The task: find, among 10 crystals that contain selenium, one with a minimum direct gap of 1.62 eV, to within 0.04 eV. Each candidate is calculated separately with r2SCAN+D3(BJ) in VASP. The crystal structures were relaxed beforehand with r2SCAN.

For every candidate, we already know the mean atomic mass:

| candidate | structure | mean atomic mass (u) |
|---|---|---|
| Zn6TeSe3S2 | P3m1 | 68.4 |
| MgHgSe2 | R3m | 95.7 |
| Bi3SbTe3Se3 | Cm | 136.8 |
| ZnCu2SiSe4 | I-4 | 67.1 |
| Zn3HgSe2S2 | Pmm2 | 77.3 |
| Mg6TeSe3S2 | P3m1 | 47.9 |
| LaLuSe3 | C2/m | 110.2 |
| MgZn2Se3 | P-3m1 | 65.3 |
| K5NaSe3 | P-62m | 50.6 |
| Zn4TeSe2S | P3m1 | 72.4 |

Earlier results for crystals that contain selenium show that a higher mean atomic mass mostly goes with a smaller minimum direct gap. This guides the choice.

1. First candidate: Bi3SbTe3Se3. Result: 0.70 eV.
2. The result is below the target. Next: a crystal with a lower mean atomic mass, namely Zn3HgSe2S2 (77.3 u). Result: 1.13 eV.
3. This is too low. So the next crystal should have a lower mean atomic mass. We take K5NaSe3, with mean atomic mass 50.6 u. It gives 1.64 eV.

This crystal meets the target of 1.62 eV. The search ends after three runs.